# Finding the strain along [100] under uniaxial stress that gives Ta3NbO10 (P1) a chosen volume per atom

I tried to determine the strain along [100] under uniaxial stress at which Ta3NbO10 (P1) reaches a volume per atom of 11.824 Å³, allowing a deviation of 0.020 Å³. All runs were done with PBEsol in VASP. Runs were possible only at -3, -1.5, 0, +1.5 and +3 %, so I had to choose from these values.

The first calculation was at -1.5 %, and the result was 11.911 Å³. Because stretching a crystal usually gives it more volume, and my value was too high, I tried -3 % next and obtained 11.829 Å³. That is close enough to the target of 11.824 Å³, and the search ended after two runs.